For GeO2 (rutile), we search for the strain along [110] under uniaxial stress that gives a volume per atom of 9.39 Å³ within 0.01 Å³, using r2SCAN-L in VASP. Runs exist only at the following settings: -2, -1, 0, +1 and +2 %.

At 0 %, the first calculation yields 9.47 Å³. Because the value is too high and stretching a crystal usually gives it more volume, the search chooses -2 % next. That run returns 9.32 Å³.

From a linear estimate through the last two points, the target lies near -1.1 %. We take -1 %, the nearest setting, and get 9.39 Å³. The search stops at -1 %, where the value of 9.39 Å³ meets the target of 9.39 Å³.